Screening crystals that contain arsenic for a specified maximum zone-centre phonon frequency without LO shift

Aim: to find which of 8 crystals that contain arsenic has a maximum zone-centre phonon frequency without LO shift of 821 cm⁻¹, within 20 cm⁻¹. The maximum zone-centre phonon frequency without LO shift is calculated with PET-OMat-S+D3(BJ) in UPET 0.3.1, one candidate at a time. Below is the known mean atomic mass of every candidate.

```
candidate     structure  mean atomic mass (u)
AlGaIn2Sb3As       Amm2                  95.8
B4Sb2AsP          I-42m                  49.1
Al3Ga5Sb6As2         Pm                  81.9
GePbAs2             R3m                 107.4
AlAsN2             P3m1                  32.5
In3AsP2              Cm                  80.2
Ga5InBi3As3        P3m1                 109.6
LaAsO4         I4_1/amd                  46.3
```

Among crystals that contain arsenic, earlier calculations indicate that a higher mean atomic mass usually goes with a lower maximum zone-centre phonon frequency without LO shift, and the search is guided accordingly. Al3Ga5Sb6As2 is calculated first, giving a maximum zone-centre phonon frequency without LO shift of 347 cm⁻¹. Too low. Moving to a lower mean atomic mass, the search takes AlAsN2, whose mean atomic mass is 32.5 u, and obtains 839 cm⁻¹. This crystal is therefore the one sought, and no further candidates are examined.